Among 9 crystals of space group P3m1 that contain sulfur, the aim is to find one with a band gap of 2.28 eV, within 0.07 eV, by calculating the band gap with TASK in GPAW 26.7.0 for one candidate after another. The structures used here had been relaxed beforehand with PBEsol.

For every candidate the mean atomic mass is already known, as listed below.

| candidate | mean atomic mass (u) |
|---|---|
| Pb6Te2SeS3 | 139 |
| CdHgS2 | 94 |
| Cd4TeSe2S | 96 |
| Zn2SeS | 60 |
| MgZn2S3 | 42 |
| ZnCdSeS | 72 |
| Cd6SeS5 | 76 |
| Hg2SeS | 128 |
| Cd2SeS | 84 |

The choice is guided by earlier results for crystals of space group P3m1 that contain sulfur: in these, a higher mean atomic mass mostly comes with a smaller band gap.

The search starts with Cd4TeSe2S, which gives 1.39 eV. Since the result is too low, the next candidate has a lower mean atomic mass. This is ZnCdSeS, at 72 u, and it gives 2.77 eV. Taking a straight line through the last two results, a mean atomic mass of about 81 u should meet the target. This makes Cd2SeS, at 84 u, the next choice, and it gives 2.24 eV. Since this is within the tolerance of the target value, this crystal is the one that was looked for, found after three runs.